**Finding a crystal with a given substitution energy among chlorine-doped crystals**

We have 15 chlorine-doped crystals. We want one with a substitution energy of 0.996 eV, give or take 0.200 eV. Each candidate is calculated separately with PBEsol in VASP 6.6.1. Earlier calculations already give the change in volume per atom for each candidate. The table shows them.

```
candidate,crystal structure,defect,change in volume (%)
MgZnO2,R-3m,"Cl-doped, +2.4% biaxial strain in the (0001) plane, cell of 28 atoms",3.89
PbSnS2,Pmmm,"Cl-doped, cell of 24 atoms",1.51
Sn2SeS3,Imm2,"Cl-doped, cell of 24 atoms",0.32
In2CdSe4,P-42m,"Cl-doped, cell of 28 atoms",1.50
TaNbN,P31m,"Cl-doped, cell of 27 atoms",3.45
Nb4Ag2O11,R3c,"Cl-doped, cell of 34 atoms",3.63
Hg4Te3S,P-43m,"Cl-doped, cell of 32 atoms",-0.05
BAs,zinc blende,"Cl-doped, cell of 54 atoms",0.77
CrCuS2,R3m,"Cl-doped, cell of 28 atoms",-0.25
K3SbSe4,R3c,"Cl-doped, cell of 32 atoms",-0.87
In2TeC,R3m,"Cl-doped, cell of 28 atoms",-1.10
WC,WC type,"Cl-doped, cell of 36 atoms",1.98
Cd2SeS,R-3m,"Cl-doped, cell of 28 atoms",1.14
KLaTi2O6,P4/mmm,"Cl-doped, cell of 40 atoms",3.31
Cd3Te2Se,P3m1,"Cl-doped, cell of 36 atoms",1.02
```

For chlorine-doped crystals, a larger change in volume per atom mostly goes with a higher substitution energy. That is what earlier results show. So it guides which candidate we pick.

We calculate Cl-doped Cd2SeS first and get -0.931 eV.

Below target. We go to Cl-doped WC, with its larger change in volume per atom of 1.98 %, and get 3.329 eV.

Draw a straight line through the last two results. It puts the target at a change in volume per atom of about 1.52 %. Of the crystals left, Cl-doped PbSnS2 comes nearest, at 1.51 %. It gives -0.060 eV.

Here is where the search ends. The results so far, together with the rule we searched by, put the wanted crystal at a change in volume per atom between 1.51 % and 1.98 %. None of the untried candidates falls in that window. The closest we got was Cl-doped PbSnS2, at -0.060 eV. That took three runs in total.